**Pressure as a handle on the minimum direct gap of AuBiCl4 (Cmmm)**

At which pressure does the minimum direct gap of AuBiCl4 (Cmmm) come to 1.13 eV, within 0.01 eV? Calculations with PBE+D3(BJ) in the unnamed plane-wave code answer this. For this exercise, the available settings are limited to 0, 1.5, 3 and 6 GPa.

At 0 GPa, the first run gives 0.91 eV.

Since the starting setting was an extreme one and its result came out too low, the search can only move in one direction. Trying 1.5 GPa gives 1.01 eV.

Drawing a straight line through the last two results gives an estimate of about 3.3 GPa. We run at 3 GPa, the nearest available setting, and get 1.08 eV.

Continuing in the same direction, a run at 6 GPa yields 1.13 eV.

With this, the result is within the tolerance and we stop after four runs.